### Finding the strain along [010] under uniaxial stress that gives Ba4Ti2PtO10 (Cmce) the wanted volume per atom

So here's the problem: for Ba4Ti2PtO10 (Cmce), what strain along [010] under uniaxial stress gives a volume per atom of 15.03 Å³, to within 0.01 Å³? We'll work it out with PET-MAD-S 1.6 calculations in UPET. The set of possible runs is limited to 0, +1, +2 and +3 %.

We start at 0 % and get 14.98 Å³.

The current value is too low. It is known that stretching a crystal usually gives it more volume. Following that, the next setting is +2 %, with a result of 15.09 Å³.

Using a straight line through the two latest runs, we'd expect the target at about +0.9 %. We run the nearest setting, +1 %, and get 15.03 Å³.

Since this is within the tolerance of the target value, there is no need for another run.